We look for a crystal among 9 crystals of space group P4/nmm that contain tellurium whose elastic constant C11 is 39 GPa, within 3 GPa. The elastic constant C11 is calculated with PET-OMAD-S, using UPET, for one candidate after the other. For each candidate we already have the mean nearest-neighbour distance from previous calculations:

<table>
<tr><th>candidate</th><th>mean nearest-neighbour distance (Å)</th></tr>
<tr><td>SrAgTeF</td><td>2.6852</td></tr>
<tr><td>KNaTe</td><td>3.2428</td></tr>
<tr><td>NaLiTe</td><td>2.8997</td></tr>
<tr><td>BaAgTeF</td><td>2.7559</td></tr>
<tr><td>KLiTe</td><td>3.0559</td></tr>
<tr><td>NaAgTe</td><td>2.9808</td></tr>
<tr><td>CsLiTe</td><td>3.1535</td></tr>
<tr><td>CaAgTeF</td><td>2.6273</td></tr>
<tr><td>HfGeTe</td><td>2.8290</td></tr>
</table>

We can narrow the search with a trend seen in earlier results for crystals of space group P4/nmm that contain tellurium: those with a larger mean nearest-neighbour distance mostly have a lower elastic constant C11.

First, we calculate NaAgTe. The result is 57 GPa.

That is too high. Moving to a larger mean nearest-neighbour distance, we take CsLiTe, whose mean nearest-neighbour distance is 3.1535 Å. Its result is 32 GPa.

From a linear estimate, a mean nearest-neighbour distance of about 3.1051 Å should hit the target. Of the remaining crystals, KLiTe is closest at 3.0559 Å, and its result is 39 GPa.

That is close enough to 39 GPa, and the search among the crystals is complete.